Finding the strain along [100] under uniaxial stress that gives SrCuTeF (P4/nmm) a chosen static permittivity

The task: find the strain along [100] under uniaxial stress at which SrCuTeF (P4/nmm) has a static permittivity of 13.05, to within 0.05. We compute with r2SCAN in the unnamed plane-wave code. Only -2.4, -1.2, 0, +1.2 and +2.4 % are available as settings for the runs.

A first run at 0 % returns 12.43. The value is too low. A single run cannot show the direction, so a second run at -2.4 % follows and gives 11.97.

The linear estimate from the last two runs points to about +3.2 %. We run at +2.4 %, the closest available setting, and obtain 13.03. This matches the target 13.05 within the tolerance, so no further run is needed. The search uses three runs.